The aim here is to find the share of Hg replaced by Zn at which the mean nearest-neighbour distance of CdHg3S4 (P-43m) comes to 2.54 Å, within 0.01 Å. Each step is a PBEsol calculation run in SIESTA 5.4.2. Since calculations could be done at 0, 33.3, 66.7 and 100 % only, the question must be answered among these values.

The first run, at 66.7 %, gives 2.40 Å. The value is below the target. With only one point we cannot tell the direction, so we try 33.3 % as well, which gives 2.42 Å. We are closer but not there yet. Going further, to 0 %, yields 2.54 Å. This lies within the tolerance, so 2.54 Å counts as reached after three runs in total.